Target maximum zone-centre phonon frequency without LO shift of Si7SnC8 (P3m1) reached through the strain along [0001] under uniaxial stress

The strain along [0001] under uniaxial stress at which the maximum zone-centre phonon frequency without LO shift of Si7SnC8 (P3m1) reaches 978.21 cm⁻¹, within 2.00 cm⁻¹, is sought by calculations with PBEsol in the unnamed code. Calculations are available for -3, -2, -1 and 0 % only.

The first calculation, at 0 %, results in 934.04 cm⁻¹.

Since the value at the extreme setting was already too low, the search is limited to the settings on one side. -2 % is tried next and gives 963.43 cm⁻¹.

A straight line through the last two runs reaches the target at about -3.0 %. The nearest available setting, -3 %, gives 976.93 cm⁻¹.

The target is thus met within the tolerance after three runs.